### The minimum direct gap across sheets that contain aluminium: a search for a set value

The task is to find which of 8 sheets that contain aluminium has a minimum direct gap of 4.0 eV, within 0.1 eV. The minimum direct gap is calculated for one candidate at a time with PBE+D3(BJ) in GPAW. Earlier calculations give the following values of mean nearest-neighbour distance for the candidates.

| candidate | form | mean nearest-neighbour distance (Å) |
|---|---|---|
| AlGaTe2 | 3 layers | 2.583 |
| AlGaCl6 | single layer | 2.343 |
| ScAlO3 | single layer | 1.851 |
| Al2TeSe | 2 layers | 2.550 |
| AlInS3 | single layer | 2.399 |
| AlCuI4 | single layer | 2.762 |
| AlAuSe2 | 4 layers | 2.449 |
| AlOF | 2 layers | 1.858 |

For sheets that contain aluminium, earlier results indicate that the minimum direct gap is mostly smaller where the mean nearest-neighbour distance is larger. This trend is used to select the next candidate.

The search begins with AlInS3, which gives 2.1 eV.

As the result lies below the target, AlOF is chosen next for its smaller mean nearest-neighbour distance of 1.858 Å. It yields 5.6 eV.

With the value too high, the next choice is AlGaCl6, whose mean nearest-neighbour distance of 2.343 Å is larger. The calculation gives 3.9 eV.

With this result the target of 4.0 eV is met within the tolerance, and the search among the crystals ends here.